The aim is to find the biaxial strain in the (10-10) plane at which Cs6CdNiO2 (P-6m2) has a volume per atom of 44.037 Å³ (within 0.040 Å³), using PBE calculations carried out with VASP. At -1.5, -1, -0.5 and 0 %, and at no other setting, runs could be performed.

At -1.5 %, the initial value is 43.703 Å³.

Given that stretching a crystal usually gives it more volume, and that the value so far is too low, the next setting is -1 %. It gives 44.036 Å³.

The result meets the target of 44.037 Å³ within the tolerance, which ends the search.